# Tuning the density of VO2 (P4_2/mnm) by pressure

The task is to find the pressure at which VO2 (P4_2/mnm) has a density of 4.819 g/cm³, to within 0.008 g/cm³. The calculations use HSE12s in the unnamed plane-wave code. The calculations can be set up for the following settings and no others: 0, 2.5, 5 and 10 GPa.

A first run at 0 GPa returns 4.781 g/cm³. The value so far is too low. Since pressure raises the density, the next run uses 5 GPa. It gives 4.867 g/cm³. The last two runs define a line that meets the target near 2.2 GPa. Running at 2.5 GPa, the nearest setting, gives 4.824 g/cm³. The result lies within the tolerance, and the target of 4.819 g/cm³ is met after three runs.